# Search over strain along [001] under uniaxial stress for a set electronic permittivity in PbTiO3 (P4mm)

The aim is to find the strain along [001] under uniaxial stress at which the electronic permittivity of PbTiO3 (P4mm) reaches 6.231, to within 0.006. Calculations with PBE in VASP 6.6.1 are used for this. The choice of setting is confined to -2.25, -1.5, -0.75 and 0 %.

First run: 6.150 at 0 %. The search began at one end of the range, where the value came out too low. Moving to the only side left, -1.5 % gives 6.228. The result is close enough to the target, and no further runs are needed.